The density of states near the Fermi level of crystals that contain niobium and a search for a target value

Using the unnamed code with PBEsol, the density of states near the Fermi level is calculated for one candidate at a time, to find which of 14 crystals that contain niobium has a value of 0.328 states/eV per atom, within 0.040 states/eV per atom. For every candidate, the mean atomic mass is already available, as shown below.

\begin{tabular}{lr}
\hline
candidate & mean atomic mass (u) \\
\hline
NbN (Cm) & 53 \\
TaNb2W (F-43m) & 138 \\
Nb2Si (CdI2 type) & 71 \\
Nb7Mo (I4/mmm) & 93 \\
KScNb2O6 (Amm2) & 37 \\
TiNbAl2Ru4 (R-3m) & 75 \\
Nb2AsP (P-6m2) & 73 \\
Nb5Co4W (P4/mmm) & 88 \\
Ta2Nb3 (R-3m) & 128 \\
NbP (rock salt) & 62 \\
SrLaNb2O6 (I-42m) & 51 \\
HfNb2 (P-3m1) & 121 \\
Nb3MoN4 (Pmm2) & 54 \\
NbMoSi (P3m1) & 72 \\
\hline
\end{tabular}

Among crystals that contain niobium, a higher mean atomic mass has mostly been found together with a higher density of states near the Fermi level in earlier results, so this helped decide which candidate to try next. The search starts with TaNb2W, which gives 1.044 states/eV per atom. Since the result is above the target, a crystal with a lower mean atomic mass is chosen next. This is Nb5Co4W, whose mean atomic mass is 88 u, and it gives 1.114 states/eV per atom. Here the rule of thumb fails, because the result for Nb5Co4W moved away from the target. The mean atomic mass alone does not decide the outcome, so the search continues. Since the result is above the target, a crystal with a lower mean atomic mass is chosen next. This is KScNb2O6, whose mean atomic mass is 37 u, and it gives 0.327 states/eV per atom. This result is close enough to the target of 0.328 states/eV per atom, so the search ends with this crystal after three runs.